We look for the share of Mg replaced by Zn that brings the heat capacity at 300 K of MgF2 (rutile) to 20.76 J/(K·mol of atoms) (tolerance 0.07 J/(K·mol of atoms)), calculating with PBEsol in VASP. Only a fixed set of settings can be run here: 0, 25, 50, 75 and 100 %.

Run one is at 75 % and yields 21.51 J/(K·mol of atoms). That is too high. One run alone does not tell which way to go, so the next is at 100 %. It gives 21.84 J/(K·mol of atoms). Drawing a straight line through the last two results gives roughly 18 %. The nearest setting we can use is 25 %, and it gives 20.80 J/(K·mol of atoms). Close enough to the target of 20.76 J/(K·mol of atoms). The search ends after three runs.